Target: a strain normal to the plane of −1.84 % (within 0.20 %) for Zr2Rh3Mo (R-3m). The biaxial strain in the (0001) plane is varied and each setting is calculated with PBE in Quantum ESPRESSO. The entries for this crystal cover -3, -1.5, +1.5 and +3 % and no other settings.

The search begins at +1.5 % with a result of −1.15 %.

The current result is too high, and a crystal that is stretched in a plane usually gets thinner across it. The search therefore moves to +3 %. This gives −2.22 %. Between the neighbouring settings +1.5 % and +3 %, the result crosses the target of −1.84 %, but both values miss the tolerance. Closest is +3 %, giving −2.22 %. A straight line through the two results meets the target at roughly +2.5 %.